Using r2SCAN in the unnamed plane-wave code, we calculate the minimum direct gap of 13 films with (110) faces one at a time until one reaches 4.843 eV, within 0.200 eV.

The mean nearest-neighbour distance of every candidate is already known from earlier calculations and is collected below.

| candidate | crystal structure | film | mean nearest-neighbour distance (Å) |
|---|---|---|---|
| SiO2(110) | rutile | 11.9 Å | 1.7228 |
| LaNiBi(110) | half-Heusler | 4.7 Å | 2.4949 |
| GaAlP2(110) | Pmc2_1 | 10.0 Å | 2.3145 |
| K2NaAlF6(110) | Fm-3m | 8.6 Å | 2.0191 |
| HfCu2Se3(110) | C2/m | 3.7 Å | 2.3603 |
| InAgSe2(110) | I-42d | 6.4 Å | 2.5574 |
| BeSe(110) | zinc blende | 20.1 Å | 2.2117 |
| AgGaS2(110) | I-42d | 6.0 Å | 2.2833 |
| AuSbTe(110) | C2/c | 12.6 Å | 2.7010 |
| GaN(110) | zinc blende | 9.5 Å | 1.9024 |
| TiO2(110) | Pbcn | 7.0 Å | 1.8239 |
| CdSiP2(110) | I-42d | 14.0 Å | 2.3072 |
| InAs(110) | zinc blende | 6.5 Å | 2.6328 |

For films with (110) faces, earlier results indicate that the minimum direct gap is mostly smaller where the mean nearest-neighbour distance is larger. This relation helps in choosing which candidate to try. For CdSiP2(110), the first candidate, the calculated minimum direct gap is 1.417 eV. Since the value is too low, we move to a crystal with a smaller mean nearest-neighbour distance, namely SiO2(110) at 1.7228 Å. Its result is 4.868 eV. The search thus ends with this crystal, which matches the target of 4.843 eV within the tolerance. In total it took two runs.